We need the pressure that brings the lattice parameter c of TaVSe5 (I4mm) to 11.14 Å, within 0.07 Å. Runs are made with rev-vdW-DF2 in CP2K. Runs are possible at 0, 1, 2 and 4 GPa only.

We begin at 4 GPa and get 10.20 Å. It is known that pressure usually shortens the lattice parameters. The value is too low, so 1 GPa is the next setting. It gives 11.41 Å. By a straight line through the last two results, the target lies at about 1.7 GPa. Closest setting: 2 GPa. It gives 11.10 Å. This falls within the tolerance, and the search is done.

Run log, in chronological order:

```
pressure (GPa)  c (Å)
4               10.20
1               11.41
2               11.10
```